Searching among crystals that contain zinc for a given elastic constant C13

Worked exercise: from a list of 10 crystals that contain zinc, identify one with an elastic constant C13 of 34.3 GPa, give or take 3.0 GPa. The calculations use PET-OMat-S in UPET 0.3.1 and are done one by one. From earlier calculations, the volume per atom of each candidate is already known, as listed below.

| candidate | volume per atom (Å³) |
|---|---|
| Mg2ZnN2 (I4/mmm) | 12.207 |
| LaZn2Re (P4/mmm) | 19.122 |
| Zn2CdS3 (P6_3mc) | 22.112 |
| Mn3ZnAl5Cu3 (P4mm) | 13.183 |
| Mg10ZnPb (P-62m) | 22.604 |
| ZnGeAsP (R3m) | 22.290 |
| ZnO (rock salt) | 10.222 |
| TaZnN2 (P-6m2) | 10.748 |
| ZnFe2HgSb4 (P-3m1) | 20.824 |
| ZnPbTe2 (R-3m) | 29.322 |

We are guided by earlier results for crystals that contain zinc: within this group, a larger volume per atom mostly goes with a lower elastic constant C13. Take Mg2ZnN2 first. Its calculated elastic constant C13 is 45.9 GPa. That is too high, so we turn to a crystal with a larger volume per atom: Mn3ZnAl5Cu3, whose volume per atom is 13.183 Å³. It gives 107.9 GPa. With Mn3ZnAl5Cu3 the value has moved the wrong way, which shows that the volume per atom is not the only factor. We carry on with the search. Since the value is too high, we choose ZnPbTe2, with a larger volume per atom of 29.322 Å³, and obtain 33.9 GPa. That matches the target of 34.3 GPa, so this crystal is the one sought.